# Finding the biaxial strain in the (0001) plane at which ZnInNiSb (P3m1) reaches a wanted density

At which biaxial strain in the (0001) plane does the density of ZnInNiSb (P3m1) reach 7.754 g/cm³, within 0.008 g/cm³? We answer this with PBEsol calculations in CP2K 2026.2. Runs can be performed at 0, +0.5, +1 and +1.5 %, but not at any intermediate setting.

Our first run is at 0 % and gives 7.807 g/cm³. The value we have is too high, and stretching a crystal usually lowers its density. This places the next run at +1 %, which returns 7.698 g/cm³.

The last two runs suggest, on a straight line, a setting of about +0.49 %. We use +0.5 % and get 7.752 g/cm³. This is within the tolerance, so the search ends here after three runs.